Goal: a mean nearest-neighbour distance of 2.80 Å ± 0.04 Å among 11 crystals of space group I4_1/amd. Candidates are calculated one by one (PBEsol, CP2K). Candidates with their known mean atomic mass:

| candidate | mean atomic mass (u) |
|---|---|
| Si | 28.09 |
| HfTiO4 | 48.39 |
| NbO2 | 41.63 |
| MgWO4 | 45.36 |
| LaGe2 | 94.72 |
| Sb | 121.76 |
| NaReO4 | 45.53 |
| LaSi2 | 65.03 |
| MgCrO4 | 23.38 |
| SrSi2 | 47.93 |
| TaMo | 138.45 |

The choice is guided by earlier results for crystals of space group I4_1/amd: a higher mean atomic mass mostly means a larger mean nearest-neighbour distance.

Start with NbO2: 2.01 Å. The result is too low. LaGe2, with the higher mean atomic mass of 94.72 u, follows and gives 2.80 Å. So this crystal is the one sought.